## TiSn2Se5S (P3m1): strain along [11-20] under uniaxial stress required for a given density

This search determined the strain along [11-20] under uniaxial stress at which the density of TiSn2Se5S (P3m1) equalled 5.59 g/cm³ within 0.01 g/cm³, using PET-OMat-S+D3(BJ) in UPET. At no setting other than -1.5, 0, +1.5 and +3 % was a run possible.

The run at 0 % came first and gave 5.55 g/cm³. −1.5 % was tried next and gave 5.59 g/cm³. It had been chosen because the value was too low and because stretching a crystal usually lowers its density. This lay within the tolerance, and no further settings were tried.